Candidates: 12 crystals of two elements. Target minimum direct gap: 4.7 eV, within 0.3 eV. Method: MGGAC in VASP 6.6.1, one candidate at a time. All crystal structures come from an earlier relaxation with r2SCAN+D3(BJ).

The table below gives the known mean atomic mass of each candidate.

| candidate | structure | mean atomic mass (u) |
|---|---|---|
| InSe | P-6m2 | 97 |
| InTe | P-6m2 | 121 |
| PbF4 | C2/c | 57 |
| SnF4 | C2/c | 39 |
| SO2 | Aea2 | 21 |
| Te2C | rutile | 89 |
| SiF4 | C2/c | 21 |
| Se2C | rutile | 57 |
| GeF4 | C2/c | 30 |
| AuCl3 | P2_1/c | 76 |
| CO2 | rutile | 15 |
| InSe | R3m | 97 |

For crystals of two elements, mean atomic mass and minimum direct gap tend to move in opposite directions. Earlier results show a higher mean atomic mass mostly paired with a smaller minimum direct gap. This steers the choice.

The search starts with CO2. The result is 8.3 eV. That is too high. The next candidate has a higher mean atomic mass: PbF4, at 57 u. It gives 2.6 eV. The linear estimate calls for a mean atomic mass near 42 u. The closest remaining candidate is SnF4, with 39 u. The result is 4.6 eV. This is the crystal sought. The search ends.